The biaxial strain in its plane at which WMoSe4 (single layer) reaches a target ionisation energy

We ask at which biaxial strain in its plane the ionisation energy of WMoSe4 (single layer) reaches 5.645 eV, within 0.007 eV. We answer this with HSE03 calculations in VASP. Structural relaxation preceded these calculations and used PBEsol. Calculations are available only at 0, +1, +2 and +3 %.

The initial setting is 0 %. It yields 5.496 eV. At the edge of the available range, the first setting gives a value below the target. The search is thus restricted to one side. Setting +1 % is tried next and yields 5.541 eV. Fitting a straight line to the last two points gives roughly +3.3 %. The nearest setting we can use is +3 %. It returns 5.645 eV. It matches 5.645 eV within the tolerance. The search ends after three runs.

The following table records each run in the sequence in which it was carried out.

| strain (%) | ionisation energy (eV) |
|---|---|
| 0 | 5.496 |
| 1 | 5.541 |
| 3 | 5.645 |